The target is a minimum direct gap of 1.656 eV for ZnSiAs2 (I-42d), within 0.010 eV. The corresponding biaxial strain in the (100) plane is located by a sequence of HSE06@PBE calculations in GPAW 26.7.0. The calculations were performed on structures relaxed beforehand with PBEsol. The available runs are restricted to -3, -2, -1 and 0 %, and no intermediate settings can be computed.

Starting at −3 %, the calculation returns 1.459 eV.

The search began at an extreme of the available settings. The value obtained there was too low, which leaves only settings on one side. Of these, −1 % is taken next and gives 1.656 eV.

The result is within the tolerance, so the search is complete after two runs.